# KScSn2O6 (Pmm2): the biaxial strain in the (010) plane at which a target density is reached

Sought is the biaxial strain in the (010) plane at which KScSn2O6 (Pmm2) has a density of 4.879 g/cm³ (within 0.010 g/cm³). Calculations with PET-OMat-S in UPET are used for this. Only the settings -1.5, -0.75, 0, +0.75 and +1.5 % can be used for the runs.

At 0 %, a value of 4.937 g/cm³ is found in the first run. It is known that stretching a crystal usually lowers its density. With the current value too high, the search was therefore moved to +0.75 %, which gave 4.883 g/cm³. With this, the target of 4.879 g/cm³ is met within the tolerance, and the search is ended.